**Pressure as a control on the minimum direct gap of GaP (zinc blende)**

This section traces a search for the pressure at which the minimum direct gap of GaP (zinc blende) equals 2.00 eV, within 0.01 eV, based on PBE calculations performed in FLEUR MaX-R8.1. The structures used here had previously been relaxed with PBEsol. Calculations are available only at the following settings: 0, 0.5, 1 and 2 GPa.

The search opens with a run at 0 GPa, which gives 1.90 eV.

With the extreme setting already giving too low a value, the search can only proceed in one direction. The next run therefore uses 1 GPa, and the value it gives is 2.00 eV.

This meets the target of 2.00 eV within the tolerance, which concludes the search after two runs.